For Rb3Au3Sb2 (R-3m), the share of Rb replaced by K was sought at which the lattice parameter a equals 6.16 Å, within 0.01 Å. The answer was obtained from PBEsol calculations in VASP. The answer has to be looked for among 0, 33.3, 66.7 and 100 %, since runs are possible at these settings only.

At 0 %, the first run gave 6.39 Å. Since the first run already used an extreme setting and its value came out too high, the search could only continue in one direction. The next run was made at 66.7 %, which gave 6.26 Å. The last step went the right way but not far enough, so 100 %, further on, was run next. It gave 6.16 Å. This agrees with the target of 6.16 Å within the tolerance. In total, three runs were made.

For reference, the runs are collected in the table below, in order of execution.

```
share replaced (%)	a (Å)
0	6.39
66.7	6.26
100	6.16
```